Finding the share of S replaced by Te that gives Ga2In2Se3S (P3m1) the wanted density

The question here is at which share of S replaced by Te the density of Ga2In2Se3S (P3m1) reaches 5.4 g/cm³, within 0.1 g/cm³. I answer it with calculations using PBE+D3(BJ) in VASP 6.6.1. For reference, the settings that can be run are 0, 33.3, 66.7 and 100 %. Values in between cannot be computed directly.

I start at 66.7 %, which gives 5.2 g/cm³.

The result lies below the target, and the direction is not yet known. A run at 100 % gives 5.4 g/cm³.

The result is within the tolerance, so no further runs are needed. The search took two runs in total.